The mean nearest-neighbour distance of MgTiO3 (R-3) is to be brought to 1.896 Å, within 0.001 Å, by adjusting the strain along [11-20] under uniaxial stress. Each setting is calculated with PBEsol using VASP 6.6.1. Calculations are available only at the following settings: -3, -2, -1 and 0 %.

The search begins at 0 %, which gives 1.901 Å.

Because stretching a crystal usually moves its atoms apart, a value that is too high points the search towards -1 %, where the result is 1.896 Å. This is within the tolerance, and the search ends after two runs.